GaIn4As5 (Cm): lattice parameter a controlled by share of In replaced by Al

We sought the share of In replaced by Al at which the lattice parameter a of GaIn4As5 (Cm) reaches 6.95 Å within 0.02 Å, using r2SCAN calculations in VASP. Calculations are available only at the following settings: 0, 37.5, 62.5, 75 and 100 %.

The search started at 0 % with a result of 7.37 Å. A value above the target at the limiting setting restricted the search to the settings on the opposite side. Accordingly, 62.5 % was chosen for the second run, and it gave 7.10 Å.

The straight line through the last two points meets the target at roughly 97 %. We therefore ran 100 %, the nearest available setting, and obtained 6.94 Å. The tolerance is thus satisfied, and the search terminates after three runs.

All of the calculations discussed in this section are listed below in the order of execution.

| share replaced (%) | a (Å) |
|---|---|
| 0 | 7.37 |
| 62.5 | 7.10 |
| 100 | 6.94 |